Young's modulus of GaSb (zinc blende) as a function of share of Sb replaced by As

The task is to determine the share of Sb replaced by As that brings the Young's modulus of GaSb (zinc blende) to 66.50 GPa, allowing a deviation of 0.90 GPa. Each run is a MACE-MPA-0 calculation in MACE 0.3.16. Consider only 0, 25, 50, 75 and 100 %, since runs at any other setting are not possible here.

The first run, at 0 %, gives 64.81 GPa. The first value is too low, and it was obtained at an end of the range. Only one direction is left. Setting 50 % gives 69.79 GPa. Drawing a straight line through the last two results puts the target near 17 %. The closest setting available is 25 %. It gives 67.10 GPa. The result is within the tolerance of the target value, so no further run is needed. The search took three runs.

The complete sequence of runs is summarized below.

```json
[
  {"share replaced (%)": 0, "Young's modulus (GPa)": 64.81},
  {"share replaced (%)": 50, "Young's modulus (GPa)": 69.79},
  {"share replaced (%)": 25, "Young's modulus (GPa)": 67.10}
]
```